Using VASP 6.6.1 with PBEsol, we search for the share of Al replaced by In that gives GaAlP2 (Pm) a band gap of 0.814 eV, accepting any result within 0.030 eV of this value. The setup permits computations at 0, 25, 50, 75 and 100 %, and no further settings are included in the series.

A first calculation at 50 % gives a value of 1.198 eV. The result lies above the target. One run alone does not reveal the direction in which to move, so we try 25 % next and obtain 1.425 eV.

Drawing a straight line through the two most recent results, we estimate that the target is reached near 92 %. We therefore run at 100 %, the closest available setting, and obtain 0.828 eV. That is close enough to the target, so the search stops at this point, having taken three runs.